The aim is to find the strain along [0001] under uniaxial stress at which the mean nearest-neighbour distance of Ru (hcp) reaches 2.6711 Å, within 0.0030 Å. This is determined by a series of GFN1-xTB calculations in tblite 0.8.0. Calculations are available only at the following settings: -2, -1, 0, +1 and +2 %.

Starting at +2 %, one obtains 2.7188 Å. The result up to this point is too high. Given that stretching a crystal usually moves its atoms apart, the setting 0 % is examined next. It gives 2.6867 Å. A linear estimate from the two latest runs gives approximately -1.0 %. The nearest available setting is -1 %, where the result is 2.6712 Å. With this result inside the tolerance, the search is complete after three runs.

The table that follows lists each of the runs described above, ordered as they were performed.

```
strain (%)  mean nearest-neighbour distance (Å)
2                                        2.7188
0                                        2.6867
-1                                       2.6712
```